Which of 9 crystals that contain gallium has a band gap of 1.9 eV, within 0.1 eV? To find out, I calculated the band gap with MS2 in GPAW 26.7.0 for one candidate after another. The geometries were relaxed with PBEsol in a separate step before I ran these calculations.

Each candidate is listed below with its mean atomic mass, known in advance.

| candidate | structure | mean atomic mass (u) |
|---|---|---|
| Al2GaInSbAsP2 | Pm | 62.1 |
| AlGaSbAs | P3m1 | 73.3 |
| Ga5As3N2 | C2 | 60.1 |
| GaAlP2 | R3m | 39.7 |
| GaInN2 | P-4m2 | 53.1 |
| GaCuO2 | R-3m | 41.3 |
| Mg2Ga3InO8 | R-3m | 35.8 |
| Ga5InSb2AsP3 | Pm | 72.9 |
| AlGa2P3 | Imm2 | 43.2 |

For crystals that contain gallium, the earlier data suggest a pattern: the mean atomic mass and the band gap mostly move in opposite directions. So when I needed a smaller band gap, I looked at candidates with a higher mean atomic mass. For the first candidate, AlGaSbAs, I obtained 0.7 eV. Too low. I picked Ga5As3N2 next, with a lower mean atomic mass of 60.1 u, and obtained 0.4 eV. Against the rule of thumb, Ga5As3N2 took the value further from the target. The mean atomic mass evidently does not decide everything, but I continued the search. Since the result was too low, the next candidate needed a lower mean atomic mass. I chose Mg2Ga3InO8, with 35.8 u, and got 2.9 eV. Following a straight line through the last two results leads to a mean atomic mass of about 45.5 u. I ran AlGa2P3, the nearest remaining candidate at 43.2 u, and obtained 1.9 eV. With this result within the tolerance, the search is over after four runs, and this is the crystal I was after.